## A crystal with a specified bulk modulus from among crystals that contain antimony

Among 14 crystals that contain antimony, we searched for one with a bulk modulus of 48.6 GPa, within 3.0 GPa, calculating one candidate at a time with VASP 6.6.1 at the r2SCAN level.

Earlier calculations provide the volume per atom for every candidate, as summarized below.

| candidate | structure | volume per atom (Å³) |
|---|---|---|
| Ga2SbAs | P3m1 | 25.8 |
| In4SbP2N | Pmm2 | 24.7 |
| In3SbAsP | Cm | 29.6 |
| GaB2SbAs2 | P3m1 | 18.2 |
| GaTlSb2 | P-4m2 | 32.9 |
| In2BiSb | P-4m2 | 36.9 |
| AlIn2Sb3 | C222_1 | 33.2 |
| AlGa2Sb3 | C222_1 | 29.1 |
| Al3GaSb4 | P-43m | 29.4 |
| MgSb2O6 | P4_2/mnm | 11.2 |
| AlGaIn2Sb4 | Pmm2 | 32.1 |
| B2SbAs | R3m | 16.0 |
| KSb2 | cubic Laves | 32.3 |
| AlSb | wurtzite | 29.5 |

Among crystals that contain antimony, a larger volume per atom has mostly gone with a lower bulk modulus in earlier results, and the choice of candidates is guided by this. Calculated first, AlSb has a bulk modulus of 55.7 GPa. With the result above the target, we turned to AlGaIn2Sb4, whose volume per atom of 32.1 Å³ is larger, and found 50.2 GPa. With this result, the search has found the crystal it was looking for, after two runs.